For RbKMn2F6 (Fm-3m), we look for the biaxial strain in the (001) plane that brings the density to 3.603 g/cm³, within 0.005 g/cm³. Each setting is calculated with PBE, using GPAW. Possible runs are restricted to the settings 0, +0.75, +1.5 and +2.25 %.

At 0 % the result is 3.703 g/cm³.

Current value: too high. Because stretching a crystal usually lowers its density, the search moves toward +1.5 %. Result: 3.635 g/cm³.

A straight line through the last two runs reaches the target at about +2.21 %. The nearest available setting is +2.25 %, which gives 3.600 g/cm³.

Since this lies within the tolerance, the setting is accepted and the search ends.